This search looks for the biaxial strain in the (100) plane at which ScAlN2 (P4/mmm) has a volume per atom of 10.45 Å³, within 0.04 Å³. Each run uses PBE in VASP 6.6.1. Runs are available only at -1.5, 0, +1.5 and +3 %.

The first setting is 0 %. It gives 10.20 Å³.
So far the result is too low. Because stretching a crystal usually gives it more volume, the search moved to +3 %. That run gave 10.72 Å³.
A straight line through the last two results meets the target near +1.4 %. The run at +1.5 % gives 10.45 Å³.
The search finished after three runs. The last result is within the tolerance.